The aim of this series of runs is to find the shear strain between [100] and [010] at which the minimum direct gap of YSc2InN4 (P2/m) reaches 0.640 eV, within 0.007 eV. Each run is a PBEsol calculation in CP2K 2026.2. The settings available for runs are 0, +1.5, +3 and +4.5 %, and each run uses exactly one of them.

The initial run is made at +4.5 % and gives 0.618 eV. The search began at one end of the settings, where the result turned out too low. Only one direction was left open after that, and the following run, at +1.5 %, gave 0.687 eV. A linear estimate from the last two runs places the target near +3.5 %, so the next run is made at the nearest available setting, +3 %. It yields 0.655 eV. Between the neighbouring settings +3 % and +4.5 % the result passes the target of 0.640 eV, but neither of them lands within the tolerance, and no setting satisfies the search. The nearest result belongs to +3 %, with 0.655 eV. Interpolating linearly between the two gives an estimate of about +3.6 %.